For AlInAs2 (P3m1), the thickness of a film with (11-20) faces is sought at which its ionisation energy comes to 5.3 eV, within 0.1 eV, by means of PBEsol calculations performed with GPAW. Calculations are available only at 4.1, 8.3, 12.4 and 16.6 Å, so the answer can be given only in terms of these settings.

At 16.6 Å, the initial run produces 5.0 eV.

The opening run used a setting at the limit of the range, and its value turned out to be too low. This left only one side of the range open, so the search moved on to 12.4 Å, where the value was 5.1 eV.

The last step went in the right direction but not far enough, so the next run is made further on, at 8.3 Å, giving 5.3 eV.

With this value inside the tolerance, the search is complete, having taken three runs in total.